**The band gap of Mo2TeSe2S (P3m1) as a function of strain along [0001] under uniaxial stress: locating a target value**

For Mo2TeSe2S (P3m1), we look for the strain along [0001] under uniaxial stress that gives a band gap of 0.44 eV, accepting a deviation of 0.01 eV. The runs are done with GPAW at the PBE+D3(BJ) level. For this question, only the settings -2.25, -1.5, -0.75 and 0 % are open to us in the runs.

Run 1 is made at −2.25 %. Result: 0.28 eV.

The first run used a setting at one end of the available range, and its result came out too low. Only settings on one side are left to try, so the next run uses −0.75 %. It gives 0.39 eV.

The last two runs, joined by a straight line, point to roughly −0.07 %. At 0 %, the nearest setting available, the result is 0.44 eV.

The target is reached within the tolerance after three runs, and the search is complete.